Screening of crystals of four elements for a target formation energy

Among 9 crystals of four elements, the aim was to find one with a formation energy of −0.599 eV/atom, within 0.070 eV/atom. Each candidate was calculated separately with PW91 in SIESTA. The table below gives the mean atomic mass of every candidate, which was known before the search.

```
candidate   structure  mean atomic mass (u)
TiTa2WO8           Pm                    60
HfMoCN           P3m1                    75
SrHgPI           Pmm2                   112
Sc4AlInRu2       Pmmm                    65
Ba2SnPbO6      P4/mmm                    70
LiCr4AsO8       I-4m2                    30
BaZrAl2O6      P4/mmm                    38
Sr3LiSbO6        R-3c                    44
Ta2NbWS8         P2/m                    75
```

Earlier results showed a trend for crystals of four elements: those with a higher mean atomic mass mostly had a higher formation energy. This guided which candidate was tried.

First, LiCr4AsO8 was calculated, giving a formation energy of −1.989 eV/atom. Since the result was below the target, I moved to a higher mean atomic mass and took Sc4AlInRu2 (65 u). This gave −0.600 eV/atom. This crystal was therefore the one sought, found after two runs.